PBE calculations in VASP 6.6.1 locate the biaxial strain in the (11-20) plane that gives FeNiGe (P6_3/mmc) a volume per atom of 12.38 Å³, within 0.01 Å³. We can run calculations only at 0, +0.8, +1.6 and +2.4 %.

The search begins at 0 %, which gives 12.24 Å³. The current result is too low, and stretching a crystal usually gives it more volume. The search therefore tries +0.8 % next and obtains 12.28 Å³. From the last two runs, a linear estimate gives about +2.80 %. The closest setting is +2.4 %, and it gives 12.48 Å³. A straight line through the last two runs reaches the target at about +1.60 %. The nearest available setting is +1.6 %, which gives 12.38 Å³. This is close enough to 12.38 Å³ to meet the tolerance, so no further runs follow.

The table below gives the full sequence of runs, in the order in which we made them.

\begin{tabular}{lr}
\hline
strain (\%) & volume per atom (Å³) \\
\hline
0 & 12.24 \\
0.8 & 12.28 \\
2.4 & 12.48 \\
1.6 & 12.38 \\
\hline
\end{tabular}